Which of 9 crystals that contain lithium has a Young's modulus of 170.22 GPa, within 6.00 GPa? We calculate the Young's modulus of one candidate at a time with GFN1-xTB in tblite. The table below shows the volume per atom of every candidate, taken from earlier calculations.

| candidate | structure | volume per atom (Å³) |
|---|---|---|
| LiCdC12 | P6/mmm | 11.86 |
| LiZr4CuS8 | F-43m | 20.27 |
| NaLiAg6I8 | F-43m | 35.68 |
| LiZnC12 | P6/mmm | 11.39 |
| LiW3S6 | P-3m1 | 15.59 |
| LiAg3Cl4 | P-43m | 24.63 |
| LiHgC12 | P6/mmm | 12.41 |
| LiW6Se8 | R-3 | 19.57 |
| LiAg3I4 | C2/m | 28.10 |

For crystals that contain lithium, earlier results link the two properties in opposite directions: where the volume per atom is larger, the Young's modulus is mostly lower. That pattern steers the search.

For LiHgC12, the first candidate, the calculation returns 159.28 GPa. Since the value lies below the target, we choose LiZnC12 for its smaller volume per atom, 11.39 Å³. Its result is 176.53 GPa. That is too high, so we pick a crystal with a larger volume per atom: LiCdC12, with 11.86 Å³. It gives 168.97 GPa. The result meets the target of 170.22 GPa, so this crystal is the answer.